**Matching a required change in volume per atom within strontium-doped crystals**

Candidates: 12 strontium-doped crystals. The change in volume per atom of each is calculated in turn with r2SCAN in the unnamed code until one reaches -1.17 % within 0.20 %.

Distance to the site's neighbours for each candidate, from earlier calculations:

| candidate | crystal structure | defect | mean distance to neighbours (Å) |
|---|---|---|---|
| RbIn2Au4 | I4/mcm | Sr-doped, cell of 28 atoms | 3.326 |
| CaCu2O3 | Pmmn | Sr-doped, cell of 48 atoms | 2.530 |
| MoP | WC type | Sr-doped, cell of 36 atoms | 2.659 |
| ScPdSb | half-Heusler | Sr-doped, cell of 24 atoms | 2.905 |
| MoN | P6_3/mmc | Sr-doped, cell of 32 atoms | 2.378 |
| BaPd2As2 | I4/mmm | Sr-doped, cell of 25 atoms | 3.466 |
| KLiTaNbO6 | R3 | Sr-doped, cell of 40 atoms | 2.758 |
| K2NbSbO6 | Pmm2 | Sr-doped, cell of 40 atoms | 2.777 |
| ThTc2Si2 | I4/mmm | Sr-doped, +1.6% biaxial strain in the (001) plane, cell of 25 atoms | 3.323 |
| BaAgBi | P6_3/mmc | Sr-doped, cell of 24 atoms | 3.658 |
| LiLa2FeO6 | R-3 | Sr-doped, cell of 40 atoms | 2.679 |
| K2PdCl4 | P4/mmm | Sr-doped, cell of 28 atoms | 3.046 |

Guide for strontium-doped crystals: a larger distance to the site's neighbours mostly means a smaller change in volume per atom, according to earlier results.

The search starts with Sr-doped ThTc2Si2, which gives 0.89 %. To bring the value down, a crystal with a larger distance to the site's neighbours is taken: Sr-doped BaAgBi, at 3.658 Å. Its result is -1.18 %. This crystal meets the target of -1.17 % within tolerance. The search ends after two runs.